### The mean nearest-neighbour distance of SnO2 (rutile) as a function of biaxial strain in the (001) plane

At which biaxial strain in the (001) plane does the mean nearest-neighbour distance of SnO2 (rutile) reach 2.0739 Å, within 0.0020 Å? We answer this with PBEsol calculations in CP2K. Only the settings -1.5, -1, -0.5 and 0 % are available for runs.

The first run, at 0 %, gives 2.0940 Å. The value so far is too high. Since stretching a crystal usually moves its atoms apart, the next run uses -0.5 %. It gives 2.0836 Å. Fitting a straight line to the last two results puts the target near -0.97 %. The run at -1 %, the nearest setting, gives 2.0735 Å. The value is close enough to the target, so the search ends after three runs.